Among 12 crystals that contain lead, we look for one with a band gap of 3.20 eV, to within 0.10 eV. Calculations use r2SCAN in the unnamed code, one candidate per run.

For each candidate, the mean nearest-neighbour distance from earlier calculations is listed here.

| candidate | structure | mean nearest-neighbour distance (Å) |
|---|---|---|
| CoPb2 | I4/mcm | 2.8359 |
| GePb4Te5 | R-3m | 3.1941 |
| ThRu2Pb2 | I4/mmm | 2.8149 |
| Ge2SnPb2C | I-4m2 | 2.5203 |
| Zr2AlRh4Pb | R-3m | 2.6463 |
| Ba2TiPbO6 | Fm-3m | 2.1807 |
| Hg3PbSe4 | P-43m | 2.7254 |
| CaPb3F8 | Pm-3m | 2.4463 |
| BaSrPb2O6 | Imm2 | 2.2501 |
| Ca2MgGe2Pb | P-4m2 | 2.9880 |
| Si5Pb3 | Amm2 | 2.5027 |
| Ca2TiPbO6 | P4/mmm | 2.1138 |

We choose candidates with one rule in mind: in earlier results for crystals that contain lead, those with a larger mean nearest-neighbour distance mostly had a smaller band gap.

1. The first candidate is CaPb3F8, with a band gap of 4.82 eV.
2. The last value is too high. A larger mean nearest-neighbour distance points to CoPb2, at 2.8359 Å, which gives 0.00 eV.
3. A linear estimate based on the last two results gives a mean nearest-neighbour distance of about 2.5772 Å. The closest remaining candidate, Ge2SnPb2C with 2.5203 Å, gives 0.00 eV.
4. The result is below the target, which points to a crystal with a smaller mean nearest-neighbour distance. For Si5Pb3, with a mean nearest-neighbour distance of 2.5027 Å, the value obtained is 0.00 eV.

The search comes up empty this time. Every result so far, together with the rule we followed, points to a mean nearest-neighbour distance between 2.4463 Å and 2.5027 Å for the wanted crystal. Yet no untried candidate has a value in that window. CaPb3F8 came closest, with 4.82 eV.